Which pressure gives HfSnO4 (P4/mmm) the wanted minimum direct gap

The minimum direct gap of HfSnO4 (P4/mmm) should come to 1.634 eV, within 0.007 eV. The question is which pressure achieves this, and rSCAN calculations in GPAW 26.7.0 settle it. Before these calculations, the structures had already been relaxed with r2SCAN. The calculations could be run only at 0, 4, 8 and 12 GPa.

At 8 GPa, the first calculation yields 1.659 eV.

The result lies above the target. A second run, at 4 GPa, is needed to find the direction. It yields 1.631 eV.

That is within the tolerance, so the search ends here.

An exact 1.634 eV would lie at about 4.43 GPa, if we interpolate between the runs.